### Finding one of the crystals of space group Pnma with the wanted density of states near the Fermi level

We have been working through 8 crystals of space group Pnma to find one with a density of states near the Fermi level of 0.289 states/eV per atom, within 0.007 states/eV per atom, by calculating the density of states near the Fermi level of each candidate in turn with LDA in GPAW 26.7.0. Structural relaxation had already been carried out with PBE before these values were calculated.

The mean atomic mass of every candidate is already known and is listed in the table below.

\begin{tabular}{lr}
\hline
candidate & mean atomic mass (u) \\
\hline
HfSi & 103.3 \\
NiGe & 65.7 \\
PtSi & 111.6 \\
WP & 107.4 \\
TiSi & 38.0 \\
NiSi & 43.4 \\
GaAu & 133.3 \\
TiB & 29.3 \\
\hline
\end{tabular}

Earlier results for crystals of space group Pnma show that those with a higher mean atomic mass mostly have a lower density of states near the Fermi level, and this was used to guide the choice of candidates.

Our starting point was HfSi, for which the calculation gave 0.226 states/eV per atom. This is too low, so we turned next to a crystal with a lower mean atomic mass, namely NiSi, whose mean atomic mass is 43.4 u. It gave 0.285 states/eV per atom. This brought the search to an end after two runs: NiSi gives 0.285 states/eV per atom, as close to 0.289 states/eV per atom as required.